We look for the biaxial strain in the (0001) plane at which the density of GaIn5As5P (P3m1) reaches 5.46 g/cm³, within 0.01 g/cm³, and answer this with PBEsol calculations in VASP 6.6.1. We restrict the search to -1.5, -0.75, 0, +0.75 and +1.5 %, since the setup allows runs at these settings only.

Our first run uses 0 % and returns 5.41 g/cm³. The last run leaves the value too low. It is known that stretching a crystal usually lowers its density. Accordingly, the next run takes −1.5 %, giving 5.52 g/cm³.

Drawing a straight line through the last two results, we expect the target at about −0.68 %. The closest setting we can use is −0.75 %, which gives 5.46 g/cm³. This falls within the tolerance, which completes the search in three runs.